### Searching among crystals of the CdI2 type for a target density

The aim here is to identify, among 11 crystals of the CdI2 type, a crystal whose density equals 5.6 g/cm³ within 0.2 g/cm³. Candidates are calculated one after another with WC in SIESTA. For each candidate, the mean atomic mass is already available and is listed below.

```json
[
  {"candidate": "In2Cu", "mean atomic mass (u)": 98},
  {"candidate": "Al2Ga", "mean atomic mass (u)": 41},
  {"candidate": "SrGe2", "mean atomic mass (u)": 78},
  {"candidate": "Al2Cu", "mean atomic mass (u)": 39},
  {"candidate": "GaSi2", "mean atomic mass (u)": 42},
  {"candidate": "NaGe2", "mean atomic mass (u)": 56},
  {"candidate": "LiSi2", "mean atomic mass (u)": 21},
  {"candidate": "SrSi2", "mean atomic mass (u)": 48},
  {"candidate": "BaGe2", "mean atomic mass (u)": 94},
  {"candidate": "CaSi2", "mean atomic mass (u)": 32},
  {"candidate": "Mo2C", "mean atomic mass (u)": 68}
]
```

The choice is guided by a trend in earlier results for crystals of the CdI2 type: those with a higher mean atomic mass mostly show a higher density.

The search begins with NaGe2, whose density is calculated to be 3.9 g/cm³. Since the value falls short of the target, the next candidate should have a higher mean atomic mass. The choice falls on SrGe2 (78 u), which gives 5.1 g/cm³. A linear estimate from the last two results suggests a mean atomic mass of roughly 87 u. Among the candidates left, BaGe2 (94 u) is nearest, and its calculation yields 5.7 g/cm³. With this value, the crystal meets the target of 5.6 g/cm³ and the search is complete after three runs.